The task is to locate the pressure for which the minimum direct gap of Sb2CO5 (Imm2) equals 1.268 eV, with a tolerance of 0.010 eV. All runs use LDA in SIESTA 5.4.2. Runs can be carried out at 0, 1.5, 3 and 4.5 GPa, and at no other settings.

Starting at 1.5 GPa, the calculation returns 1.141 eV. Because the value falls short of the target and one run gives no direction, the next calculation is made at 4.5 GPa, with the result 1.274 eV. The result is close enough to the target value of 1.268 eV, so the search ends after two runs.